For Co2NiSi6 (Immm), the aim is a lattice parameter c of 10.951 Å, within 0.020 Å, and the pressure needed for it is sought through calculations with PET-OMAD-S in UPET 0.3.1. Runs could be performed at 0, 5, 10, 15 and 20 GPa and at no other settings.

To begin with, a run at 0 GPa gives 11.290 Å. The value so far was too high. Since pressure usually shortens the lattice parameters, the next run moved to 10 GPa, which gave 11.089 Å. On a straight line through the two latest results, the target falls at about 16.9 GPa, and the run at 15 GPa, the nearest available setting, gives 11.012 Å. Drawing a straight line through the last two results puts the target near 19.0 GPa, so the next run is at 20 GPa, the closest setting available. It gives 10.940 Å. The result falls within the tolerance, which concluded the search.